We sought the biaxial strain in its plane at which BiSbTe3 (single layer) had a film height of 7.372 Å, within 0.010 Å, and answered the question with MACE-MPA-0 in MACE. No settings other than 0, +0.8, +1.6 and +2.4 % could be used for the runs.

The first run, at 0 %, gave 7.440 Å.

The first run used the extreme setting at one end of the available range, and its value was already too high. Only settings on one side of it could therefore bring the value down, and the next run used +0.8 %, which gave 7.371 Å.

This result met the target of 7.372 Å within the tolerance, which ended the search after two runs.

An interpolation between the runs placed a value of exactly 7.372 Å at about +0.788 %.